### Selecting from point defects in crystals that contain carbon by change in volume per atom

Out of 12 point defects in crystals that contain carbon, one with a change in volume per atom of 7.07 % is sought, within 0.40 %. Each candidate is calculated in turn with PBEsol in VASP. Previous calculations provide the distance to the site's neighbours for all candidates:

```
candidate	crystal structure	defect	mean distance to neighbours (Å)
Ti4C3	C2/m	25% Pb, +3% biaxial strain in the (10-10) plane	2.3083
TaW2Mo2C5	P3m1	Nb-doped, cell of 40 atoms	2.2250
TaW3C4	Pmm2	Se-doped, cell of 32 atoms	2.3748
Nb2AsC	P6_3/mmc	N-doped, cell of 32 atoms	2.2034
HfTa2C3	P2/m	16.7% Si	2.5064
Si5Ge2SnC4	P3m1	Ga-doped, cell of 36 atoms	2.1283
Si2GeC	R3m	12.5% Sb	2.3839
AlAuC2N4	C2/m	25% B	1.3424
Zr3CN	R3c	12.5% S	2.4549
Hf5TiC2N4	C2/m	10% Zr	2.2853
ScAlCO	R-3m	N-doped, cell of 32 atoms	1.9782
ZrHf3C2N2	Pmm2	12.5% O	2.3559
```

The search relies on a trend seen in earlier results for point defects in crystals that contain carbon. Those with a larger distance to the site's neighbours mostly have a larger change in volume per atom.

The first candidate is Si2GeC with 12.5% Sb. Its change in volume per atom comes out as 10.38 %. Too high. The search moves to a smaller distance to the site's neighbours and takes Ga-doped Si5Ge2SnC4 (2.1283 Å). Its result is 0.55 %. A linear estimate through the last two points gives a distance to the site's neighbours of about 2.2978 Å. The nearest candidate still untried is Ti4C3 with 25% Pb, at 2.3083 Å, and it gives 7.32 %. This crystal is the one that was looked for, and the search ends after three runs.